### Finding the biaxial strain in the (001) plane at which MgZnBi4O12 (Pm) has the required strain normal to the plane

At which biaxial strain in the (001) plane does the strain normal to the plane of MgZnBi4O12 (Pm) reach 1.0 %, within 0.1 %? This is answered with PBEsol calculations in the unnamed plane-wave code. The accessible settings are limited to -1.6, -0.8, +0.8 and +1.6 %, and no intermediate values can be run.

Starting at +1.6 %, the result is -1.1 %. It is known that a crystal that is stretched in a plane usually gets thinner across it. With the current value too low, the search moves to -0.8 %, and the run returns 0.5 %. Using a straight line through the last two runs, the estimate is about -1.55 %. The nearest setting, -1.6 %, yields 1.0 %. This meets the target of 1.0 % within the tolerance, and no further runs are needed after three runs.